### Search over strain along [110] under uniaxial stress for the target band gap of Sr2HfTiO6 (P4/mmm)

We looked for the strain along [110] under uniaxial stress at which the band gap of Sr2HfTiO6 (P4/mmm) comes to 2.36 eV, allowing a tolerance of 0.01 eV. Each run used PBE in CP2K. The crystal structures were relaxed beforehand with PBEsol, a different method from the one used for the values here. Calculations are available only at the following settings: 0, +0.5, +1 and +1.5 %.

The first run, at 0 %, gives 2.44 eV. The first run sat at one end of the available settings and its value came out too high. That leaves only the settings on one side, so the next run uses +1 %, which gives 2.38 eV. From the last two runs, a linear estimate places the target at about +1.33 %. At +1.5 %, the closest available setting, the result is 2.36 eV. This is within the tolerance of the target, so the search stops here after three runs.

The table below lists every run described above, in the order in which they were made.

| strain (%) | band gap (eV) |
|---|---|
| 0 | 2.44 |
| 1 | 2.38 |
| 1.5 | 2.36 |